For Ga2Se3 (Cc), the share of Se replaced by S is sought at which the band gap equals 1.02 eV to within 0.02 eV. The runs use PBE+D4 in CP2K 2026.2. The geometries come from an earlier relaxation with PBE. Calculations can be done at 0, 33.3, 50, 83.3 and 100 % and at no other setting.

The search begins at 0 %, with a result of 0.95 eV.

A value that is too low at the outermost setting leaves a single direction open. The search therefore continues with 33.3 % and obtains 1.02 eV. This is within the tolerance, and the search ends.